Goal: find the pressure at which the lattice parameter c of Sn2Pb3O7 (I4/mmm) equals 20.99 Å to within 0.03 Å. Method: optB88-vdW calculations in CP2K 2026.2. For this question, the set of allowed settings is fixed: 0, 5, 10 and 15 GPa.

Run 1 is at 0 GPa and gives 21.23 Å. The next run uses 5 GPa and gives 20.99 Å. This choice follows from two facts: the value so far is too high, and pressure usually shortens the lattice parameters. The result meets the target of 20.99 Å within the tolerance. The search stops here.